I search for the pressure that gives CaAl2SnO6 (R32) a minimum direct gap of 1.407 eV, within 0.009 eV. The runs use revPBE+D3(BJ) in CP2K. The structures come from an earlier relaxation with r2SCAN, not with the method used here. The available runs cover 0, 5, 10 and 15 GPa, with nothing in between.

The first result, at 0 GPa, is 1.342 eV. A value below the target came from the very first run, which used an extreme setting. Only the settings on the opposite side are left, and 5 GPa is tried next, giving 1.405 eV. This lies within the tolerance, so I stop the search.